I searched for the share of Co replaced by Ni that gives LiCo2Ge (Heusler) a density of 7.71 g/cm³, accepting a deviation of 0.02 g/cm³. All runs used r2SCAN with the unnamed plane-wave code. No settings other than 0, 33.3, 50, 83.3 and 100 % can be used for the runs.

At 33.3 %, the calculation gives 7.63 g/cm³. Because the result is too low and the trend is not yet known, I ran a second calculation at 83.3 %. The result was 7.44 g/cm³. Linearly, the target would be reached at about 12 %. The nearest setting available is 0 %, and it yields 7.71 g/cm³. This meets the target within the tolerance. The search is complete after three runs.